### Finding the biaxial strain in the (100) plane that gives GeO2 (rutile) the wanted band gap

The aim is to find the biaxial strain in the (100) plane at which GeO2 (rutile) has a band gap of 3.56 eV, to within 0.02 eV. Each run uses HSE06 in VASP 6.6.1. Prior to the calculations, each structure was relaxed using PBEsol. Calculations are available only at -0.75, 0, +0.75 and +1.5 %.

Starting at 0 %, the calculation returns 3.43 eV.

This is too low, and one run does not show which direction to take. A second run at -0.75 % gives 3.57 eV. This meets the tolerance. The search is complete.